We have 9 crystals that contain zinc and want one with a minimum optical phonon frequency of 116.05 cm⁻¹, give or take 4.00 cm⁻¹. Each candidate gets its own PBEsol calculation in the unnamed code.

The table below shows the volume per atom of every candidate, taken from earlier calculations.

| candidate | structure | volume per atom (Å³) |
|---|---|---|
| Mg3ZnO4 | P4/mmm | 9.450 |
| Zn3Pt2 | P6_3/mmc | 16.762 |
| ZnPb3Te2Se2 | R3m | 28.223 |
| CaMg2ZnCd2Se6 | Cm | 27.390 |
| Zn2CdHg2Te5 | Imm2 | 31.700 |
| Ti2ZnSn | Pmmm | 16.704 |
| Zn3HgSeS3 | P3m1 | 21.423 |
| ZnNiPb2 | P-3m1 | 20.660 |
| MgZn2CdS4 | P3m1 | 21.353 |

For crystals that contain zinc, earlier results link the two properties in opposite directions: where the volume per atom is larger, the minimum optical phonon frequency is mostly lower. That pattern steers the search. The first candidate is Zn3Pt2, and its minimum optical phonon frequency comes out at 44.97 cm⁻¹. The result falls short. The next candidate, Mg3ZnO4, has a smaller volume per atom of 9.450 Å³ and yields 143.34 cm⁻¹. Since the value lies above the target, we choose Ti2ZnSn for its larger volume per atom, 16.704 Å³. Its result is 115.17 cm⁻¹. The result meets the target of 116.05 cm⁻¹, so this crystal is the answer.